Using PBEsol in GPAW 26.7.0, runs at several settings of the strain along [0001] under uniaxial stress are made until the density of WMoN2 (P6_3/mmc) lies within 0.01 g/cm³ of 12.84 g/cm³. The available settings are limited to -1.5, -0.75, 0, +0.75 and +1.5 %.

A first calculation at 0 % gives 12.94 g/cm³.

Given that stretching a crystal usually lowers its density and that the present value is too high, the next run uses +0.75 %. Its result is 12.89 g/cm³.

From a linear estimate through the last two points, the target lies at about +1.50 %. The run at the nearest available setting, +1.5 %, gives 12.84 g/cm³.

This meets the target of 12.84 g/cm³ within the tolerance, and no further runs are needed.